## Which strain along [100] under uniaxial stress gives TiCu (P4/nmm) the wanted uniaxial stress

This search sought the strain along [100] under uniaxial stress giving TiCu (P4/nmm) a uniaxial stress of -0.9 GPa, within 0.2 GPa. All runs used PBE with GPAW 26.7.0. Runs were possible only at -1.6, -0.8, +0.8 and +1.6 %.

The first run, at +0.8 %, gave 0.8 GPa. The value so far was too high. Since more stretching needs more tensile stress, the next run used -0.8 %, which gave -0.8 GPa. The result fell inside the tolerance, so no further runs were made. The search took two runs.